The question here is at which biaxial strain in the (001) plane the volume per atom of NaCaAsO4 (Pnma) reaches 14.883 Å³, within 0.060 Å³. I answer it with calculations using PBE in the unnamed plane-wave code. The setup allows runs at 0, +1.5, +3 and +4.5 %, with no settings in between or beyond these.

Starting at 0 %, the calculation gives 14.782 Å³. The value so far is too low. Since stretching a crystal usually gives it more volume, the next run moves to +1.5 %, which gives 15.067 Å³. Between 0 % and +1.5 % the result passes the target of 14.883 Å³, but neither of these two neighbouring settings lands within the tolerance. The nearest result is 14.782 Å³, from 0 %. A straight-line estimate puts the target at about +0.5 %.